### A crystal with a prescribed density from among crystals of space group Cm

Among 12 crystals of space group Cm, I looked for one with a density of 3.55 g/cm³ within 0.20 g/cm³, calculating the density with PET-OMat-S in UPET for one candidate at a time.

The candidates and their known mean atomic masses are shown in the table below.

```
candidate	mean atomic mass (u)
AlCoNi	48.20
Si7C	26.08
CrCo10W	68.76
Ti3VO8	26.88
CdPbS2	95.93
Ge2Sb2Te3S2	92.86
Y2Sc2AlInN6	41.13
YAl4InN6	32.97
B5P4N	19.20
Al3GaAsP3	39.81
Ti4Ni2WMoSi8	50.83
InB5P6	29.56
```

The choice of candidates was guided by earlier results for crystals of space group Cm, in which a higher mean atomic mass was mostly accompanied by a higher density.

The search opened with Ti4Ni2WMoSi8, which yielded 5.90 g/cm³. That is too high. Moving to a lower mean atomic mass, I calculated Ti3VO8, whose mean atomic mass is 26.88 u, and found 3.65 g/cm³. This crystal is therefore the one I was looking for.